Which of these 10 crystals that contain nitrogen reaches a bulk modulus of 121.8 GPa, within 6.0 GPa? Candidates are calculated singly with PET-MAD-S 1.6 in UPET.

From earlier calculations, the candidates have the following values of volume per atom.

| candidate | structure | volume per atom (Å³) |
|---|---|---|
| ZrHf5C5N | Cm | 12.5 |
| Nb4CN3 | Pmn2_1 | 10.9 |
| ScAlGa2N4 | P-42m | 11.9 |
| Zr2SiN4 | I-42d | 12.6 |
| Li7Ag2N3 | R-3m | 11.6 |
| V4N5 | I4/m | 9.0 |
| YAl3Ga2N6 | Cm | 11.9 |
| WMoN2 | C2/m | 10.0 |
| Zr2Pb2N3F3 | Pmmm | 15.1 |
| Y5InN6 | P2/m | 14.4 |

Use the trend found earlier for crystals that contain nitrogen: a larger volume per atom mostly means a lower bulk modulus.

1. The first candidate is YAl3Ga2N6, with a bulk modulus of 179.0 GPa.
2. This is too high, so a crystal with a larger volume per atom comes next: Zr2SiN4, with a volume per atom of 12.6 Å³. It gives 181.3 GPa.
3. The result for Zr2SiN4 moved away from the target, against the rule of thumb, so volume per atom is not all that counts. The search goes on. Since the value is too high, Y5InN6 follows, its volume per atom being larger at 14.4 Å³. It yields 156.2 GPa.
4. To bring the value down, we choose a larger volume per atom. Zr2Pb2N3F3 has 15.1 Å³ and gives 124.8 GPa.

This is the crystal sought, found after four runs.